This page follows a search among 13 crystals of space group R3m that contain phosphorus for a density of 4.5 g/cm³, within 0.1 g/cm³. Each candidate gets its own PBE calculation in SIESTA.

We start from the mean atomic mass, already known for all candidates:

```json
[
  {"candidate": "ZnSnAsP", "mean atomic mass (u)": 72.50},
  {"candidate": "Al3Sb2As3P2", "mean atomic mass (u)": 61.12},
  {"candidate": "In4SbP3", "mean atomic mass (u)": 84.25},
  {"candidate": "ZnGeAsP", "mean atomic mass (u)": 60.98},
  {"candidate": "AlInP2", "mean atomic mass (u)": 50.94},
  {"candidate": "ZnSiAsP", "mean atomic mass (u)": 49.84},
  {"candidate": "In7As2P5", "mean atomic mass (u)": 79.18},
  {"candidate": "In2AsP", "mean atomic mass (u)": 83.88},
  {"candidate": "Ga3In4AsP6", "mean atomic mass (u)": 66.37},
  {"candidate": "ZnPbAsP", "mean atomic mass (u)": 94.62},
  {"candidate": "Al3Ga4As4P3", "mean atomic mass (u)": 53.75},
  {"candidate": "GaInSbP", "mean atomic mass (u)": 84.32},
  {"candidate": "Al5Sb2As2P", "mean atomic mass (u)": 55.92}
]
```

For crystals of space group R3m that contain phosphorus, earlier results link a higher mean atomic mass to a higher density in most cases, and we pick candidates accordingly.

Our first calculation, for In7As2P5, yields 4.7 g/cm³.

Since the value is too high, we try ZnSnAsP, which has a lower mean atomic mass (72.50 u). It gives 4.8 g/cm³.

The result for ZnSnAsP moves away from the target, against the rule of thumb, so the mean atomic mass does not decide everything. We need a lower result, so we take Al3Sb2As3P2, with a lower mean atomic mass of 61.12 u. The calculation gives 3.7 g/cm³.

From the last two points, a straight line gave about 69.40 u for the mean atomic mass at the target. Ga3In4AsP6, with 66.37 u, was nearest among those left and gave 4.4 g/cm³.

That makes this crystal the one we want, and we stop here.